Calculations with PET-OMat-S in UPET are used to search 10 crystals of space group Pm-3m that contain nitrogen for one with a shear modulus of 163.8 GPa, within 5.0 GPa. Only one candidate is calculated at a time. Earlier calculations give the formation energy of the candidates, which is tabulated below.

```
candidate,formation energy (eV/atom)
Ti4C3N,-1.13
Ho3YN4,-1.80
GaCd3N,0.45
HgIr3N,0.72
CdNi3N,-0.09
Nb4C3N,-0.63
Hf3VN4,-1.60
Zr4C3N,-1.19
ZnCo3N,-0.13
Cr3CuN,-0.11
```

For crystals of space group Pm-3m that contain nitrogen, earlier results indicate that the shear modulus is mostly lower where the formation energy is higher. This trend is used in choosing the next candidate. Cr3CuN is calculated first. The result is 88.8 GPa. A value below the target calls for a crystal with a lower formation energy. The choice falls on Zr4C3N (-1.19 eV/atom), which yields 162.1 GPa. The search is concluded here, as this crystal gives the required value.